**Search among crystals that contain chlorine for a target band gap**

To find which of 9 crystals that contain chlorine has a band gap of 1.0 eV within 0.2 eV, I calculated the candidates one by one with PBEsol0 in VASP 6.6.1. All calculations used structures that had previously been relaxed with PBEsol.

The mean atomic mass of each candidate is already known and is listed in the following table.

| candidate | mean atomic mass (u) |
|---|---|
| BaLaBiCl8 (C2) | 69.89 |
| Cs2PbI3Cl3 (R3m) | 106.67 |
| YClO (P4/nmm) | 46.79 |
| CsCl (rock salt) | 84.18 |
| Cs2GeI3Cl3 (R3m) | 91.72 |
| Cs2SnI3Cl3 (R3m) | 96.84 |
| Ag2Bi2TeSCl4 (Amm2) | 93.52 |
| TiZnCl6 (R-3) | 40.74 |
| RbCl (CsCl type) | 60.46 |

For crystals that contain chlorine, earlier calculations show that the band gap mostly falls as the mean atomic mass rises: a higher mean atomic mass usually comes with a smaller band gap. This guided my choice.

1. Starting with RbCl, I obtain 7.1 eV.
2. To bring the result down, I turned to Cs2SnI3Cl3, which has a higher mean atomic mass of 96.84 u. Its result is 2.4 eV.
3. The value is above the target. Moving to a higher mean atomic mass, I calculated Cs2PbI3Cl3, whose mean atomic mass is 106.67 u, and found 1.1 eV.

That is within the tolerance of the target, and I stopped the search at this crystal.